The question here is which biaxial strain in the (001) plane sets the mean nearest-neighbour distance of ZrHf2NbO8 (Pmm2) to 2.036 Å, within 0.002 Å, and we answer it with PBEsol calculations in VASP. Calculations are possible at -2, -1, 0, +1 and +2 % and at no intermediate or further settings.

At 0 %, the first run yields 2.057 Å.

The value so far is too high. Since stretching a crystal usually moves its atoms apart, the next run moves to -2 %, which gives 2.037 Å. This lies within the tolerance of the target, so the search ends.